### Screening crystals that contain ruthenium by volume per atom

Goal: find, among 13 crystals that contain ruthenium, a crystal whose volume per atom is within 0.10 Å³ of 14.35 Å³. The volume per atom of each candidate is calculated separately with PBEsol in VASP. Already available is the mean atomic mass of every candidate, as shown below.

| candidate | structure | mean atomic mass (u) |
|---|---|---|
| NiRu | C2/m | 79.88 |
| TaRuO4 | Pmmm | 57.67 |
| Co2Ru | CdI2 type | 72.98 |
| Al3Ru | P-6m2 | 45.50 |
| TaVRu2 | P4/mmm | 108.51 |
| AlGaCo2Cu2Ru2 | P4mm | 67.98 |
| AuRu | WC type | 149.02 |
| RuWP2 | Pmn2_1 | 86.71 |
| Co2NiRuSi8 | I4/mmm | 41.86 |
| NbCuPtRu | P4mm | 113.15 |
| Pt3Ru7 | Amm2 | 129.27 |
| TaNbRu2Sb2 | P-4m2 | 119.92 |
| Pt3RuSi2Ge2 | Pm | 110.97 |

Earlier results for crystals that contain ruthenium show that those with a higher mean atomic mass mostly have a larger volume per atom. This guides the choice of candidates.

We start with Co2NiRuSi8: 13.17 Å³. To bring the value up, TaRuO4 is chosen for its higher mean atomic mass of 57.67 u. It yields 11.11 Å³. The result for TaRuO4 moved away from the target, against the rule of thumb, so the mean atomic mass is not all that counts. The search continues. Since the value is below the target, the next candidate has a higher mean atomic mass: TaVRu2 at 108.51 u, giving 14.31 Å³. This value matches the target of 14.35 Å³ within the tolerance, so the search ends with this crystal.